# Surface energy of films that contain gallium: screening for a target value

Task: among 17 films that contain gallium, find one with a surface energy of 1.114 J/m² ± 0.050 J/m². Candidates are calculated one by one with PBEsol in Quantum ESPRESSO 7.5. The table below lists the mean nearest-neighbour distance for each candidate, as obtained in earlier calculations.

```
candidate        crystal structure    film  mean nearest-neighbour distance (Å)
InGaZnO4(11-20)                R3m   5.0 Å                                1.935
AlGa2As2N(100)                Imm2   5.6 Å                                2.175
Ga5As4P(11-20)                 R3m   4.0 Å                                2.369
LiGaO2(100)                 Pna2_1  10.8 Å                                1.825
GaInN2(11-20)                  R3m   5.0 Å                                1.933
TiGa(101)                   P4/mmm   9.1 Å                                2.733
Li2GaRh(110)                 F-43m   4.2 Å                                2.492
GaInS3(001)                   C2/m  21.0 Å                                2.340
GaInP2(110)                  I-42d   6.0 Å                                2.379
AlGaAsN(11-20)                 R3m   7.0 Å                                2.022
Ga4InP5(11-20)                 R3m   7.8 Å                                2.351
GaIn2AsP2(010)                Imm2  18.4 Å                                2.436
GaIn3N4(010)                    Cm   3.4 Å                                1.944
Ga2InAs3(110)               Cmc2_1   4.0 Å                                2.435
AlGa5N6(10-10)                P31m   4.8 Å                                1.862
GaInBiSb(11-20)                R3m   6.8 Å                                2.739
La2AlGaO6(100)                I4/m   5.4 Å                                1.949
```

Previous results show that, for films that contain gallium, the mean nearest-neighbour distances and surface energies mostly move in opposite directions: a larger mean nearest-neighbour distance goes with a lower surface energy. The choice was made accordingly. Starting with GaInBiSb(11-20), a surface energy of 0.399 J/m² is obtained. Below target, hence a candidate with a smaller mean nearest-neighbour distance: GaInS3(001) (mean nearest-neighbour distance 2.340 Å) gives 0.699 J/m². Since the result is too low, AlGaAsN(11-20) follows, its mean nearest-neighbour distance being smaller at 2.022 Å. It gives 0.227 J/m². The result for AlGaAsN(11-20) moved away from the target, against the rule of thumb. The mean nearest-neighbour distance is therefore not all that counts. The search is continued. To raise the value, LiGaO2(100) is calculated (mean nearest-neighbour distance 1.825 Å, smaller): 1.369 J/m². A straight line through the last two results puts the target at a mean nearest-neighbour distance of about 1.869 Å. Of those left, AlGa5N6(10-10) comes nearest (1.862 Å) and gives 1.979 J/m². AlGa5N6(10-10) does not follow the rule of thumb: its result moved away from the target. Factors besides the mean nearest-neighbour distance matter. Search continued. To bring the value down, La2AlGaO6(100) is calculated (mean nearest-neighbour distance 1.949 Å, larger): 1.111 J/m². This crystal is the one sought, and the search ends here.